**Finding the biaxial strain in the (001) plane that gives GaAlN2 (P-4m2) the wanted density**

This memo tracks a search on GaAlN2 (P-4m2). The biaxial strain in the (001) plane is varied until the density is 4.679 g/cm³ within 0.004 g/cm³. All runs use PBEsol in Quantum ESPRESSO 7.5. The run grid is fixed at 0, +0.8, +1.6 and +2.4 %. Points between these settings cannot be run.

First run, at 0 %: 4.741 g/cm³. It is known that stretching a crystal usually lowers its density. The value is too high, so +0.8 % is the next setting. It gives 4.709 g/cm³. By a straight line through the last two results, the target lies at about +1.55 %. Closest setting: +1.6 %. It gives 4.679 g/cm³. The result is close enough to 4.679 g/cm³. The search ends here, after three runs.